Picking a crystal by its volume per atom: a look at crystals that contain indium

We are looking for a crystal with a volume per atom of 28.93 Å³, within 0.60 Å³, among 14 crystals that contain indium. The volume per atom of each candidate is calculated with vdW-DF-cx in SIESTA, one by one.

Each candidate's mean atomic mass is known in advance, as the table shows:

| candidate | mean atomic mass (u) |
|---|---|
| Li2InPd (F-43m) | 58.78 |
| In2O (Pn-3m) | 81.88 |
| Al2GaInO6 (R3) | 33.45 |
| GaInP2 (R-3m) | 61.62 |
| NaInBrCl (P4mm) | 63.29 |
| Al2InNi (P2/m) | 56.87 |
| Ga6In2Te3Se5 (P3m1) | 89.10 |
| AlInO2 (P4/mmm) | 43.45 |
| GaInAs2 (R-3m) | 83.60 |
| ScInO3 (C2/m) | 41.55 |
| Ga2In2SbP3 (Amm2) | 72.97 |
| ScInCS (P3m1) | 50.96 |
| Ga3InSb3P (Pm) | 90.03 |
| Ga2In2SbAs3 (P3m1) | 89.45 |

For crystals that contain indium, earlier results show that mean atomic mass and volume per atom tend to rise together: a higher mean atomic mass mostly means a larger volume per atom. We use this to pick the next candidate. First up is GaInAs2, and its volume per atom is 21.42 Å³. The result is below the target, so we turn to a crystal with a higher mean atomic mass, namely Ga3InSb3P (90.03 u), which gives 28.77 Å³. With this result, the search is over: this is the crystal we wanted, found after two runs.